Using Quantum ESPRESSO with PBE, I searched for the pressure at which the density of AlIn2N3 (P-3m1) comes to 7.33 g/cm³, within 0.01 g/cm³. The runs are limited to the following settings: 0, 2, 4 and 8 GPa.

At 0 GPa the result is 7.18 g/cm³. The value so far is too low. Since pressure raises the density, the next run goes to 2 GPa, which gives 7.26 g/cm³. The last two runs, joined by a straight line, hit the target at roughly 3.8 GPa. 4 GPa is the nearest setting I can use, and it gives 7.33 g/cm³. This one is inside the tolerance, and the search ends with three runs.